**Screening of crystals of space group Pnc2 by formation energy**

Task: among 10 crystals of space group Pnc2, find one with a formation energy of −1.75 eV/atom ± 0.10 eV/atom. Candidates are calculated one by one with PBEsol in GPAW.

Candidates and their mean atomic masses, known in advance:

| candidate | mean atomic mass (u) |
|---|---|
| ZnWSe4 | 94 |
| NbMnC | 53 |
| TiNbO4 | 34 |
| GeSnO4 | 43 |
| HfSnO4 | 60 |
| CsAlSiO4 | 36 |
| TiGeO4 | 31 |
| Sc2TaNbO8 | 41 |
| SnSiO4 | 35 |
| CdWSe4 | 102 |

For crystals of space group Pnc2, a higher mean atomic mass has mostly been found together with a higher formation energy in earlier results. The next candidate was selected on this basis. TiGeO4 is calculated first: −2.40 eV/atom. Below target, hence a candidate with a higher mean atomic mass: GeSnO4 (mean atomic mass 43 u) gives −1.71 eV/atom. This result meets the target of −1.75 eV/atom, so the crystal sought has been found, after two runs.